**Search over biaxial strain in the (001) plane for a target density in Ti2CdPb (Pmmm)**

At what biaxial strain in the (001) plane does the density of Ti2CdPb (Pmmm) come to 8.899 g/cm³, within 0.020 g/cm³? To answer this, we carried out WC calculations with SIESTA 5.4.2. Runs could be performed only at -1.5, -0.75, 0, +0.75 and +1.5 %.

Starting at 0 %, we obtain 8.969 g/cm³.

At this point the value is too high. It is known that stretching a crystal usually lowers its density. Following this, we chose +1.5 %, which gives 8.807 g/cm³.

A straight line through the last two runs reaches the target at about +0.65 %. The nearest available setting is +0.75 %, which gives 8.894 g/cm³.

This is within the tolerance, so the search is complete.